Question: at which share of Ni replaced by Li does the density of MgInNi2 (I4/mmm) reach 5.446 g/cm³, within 0.200 g/cm³? Calculations with PBEsol in VASP 6.6.1 answer it. Runs are available only at 0, 25, 50, 75 and 100 %.

Run 1 at 100 % gives 3.467 g/cm³. The first run used the setting at the end of the range, and its value was too low. Only settings on one side remain. The next run uses 75 % and gives 4.436 g/cm³.

A linear estimate from the last two runs puts the target at about 49 %. The next run is at 50 %, the nearest setting. Result: 5.539 g/cm³. This meets the target of 5.446 g/cm³. No further runs.